Matching a set Young's modulus within crystals that contain zinc

To find which of 9 crystals that contain zinc reaches a Young's modulus of 141 GPa within 4 GPa, the Young's modulus is calculated for one candidate after another with SevenNet-l3i5 in SevenNet 0.13.0. Candidates and their volume per atom, from prior calculations:

| candidate | structure | volume per atom (Å³) |
|---|---|---|
| Ca2ZnGe | Fmmm | 23.9 |
| Zn4Te2SeS | P4/mmm | 21.4 |
| ZnGaCu2 | P4/mmm | 13.4 |
| Zn2TeSe | P3m1 | 26.7 |
| Mg2Zn2SeS3 | P3m1 | 22.6 |
| ZnGeN2 | R3m | 11.9 |
| HfZn4SnO8 | P2/m | 12.1 |
| ScZn2GaIn2O8 | Pm | 12.6 |
| Zn2AlInO5 | P6_3/mmc | 11.8 |

The choice follows a trend seen in earlier results for crystals that contain zinc: where the volume per atom is larger, the Young's modulus is mostly lower. Starting with HfZn4SnO8 gives a Young's modulus of 152 GPa. This is too high, so the next candidate has a larger volume per atom: ZnGaCu2, with 13.4 Å³. It gives 41 GPa. To bring the value up, ScZn2GaIn2O8 is taken next, with a smaller volume per atom of 12.6 Å³. It gives 141 GPa. This is the crystal sought, and the search ends.